Locating the biaxial strain in the (001) plane at which LuIO (P4/nmm) reached the desired band gap

The question was at which biaxial strain in the (001) plane the band gap of LuIO (P4/nmm) would reach 4.863 eV, within 0.010 eV. Calculations with TASK in GPAW were used to answer it. The calculations started from structures that had already been relaxed with PBE+D3(BJ). No settings other than -2, -1, 0, +1 and +2 % could be used for the runs.

The value obtained in the first run, at 0 %, was 4.946 eV. The value was too high. Since one run alone did not indicate the direction, a second one followed at -1 %, giving 4.889 eV. The previous step had fallen short of the target while going in the right direction, so -2 % was taken next. It gave 4.824 eV. The search ended without success. Between the neighbouring settings -2 % and -1 % the result crossed the target of 4.863 eV, but both values lay outside the tolerance. The nearer of the two was -1 %, at 4.889 eV, and a straight line between them gave about -1.4 % for the target.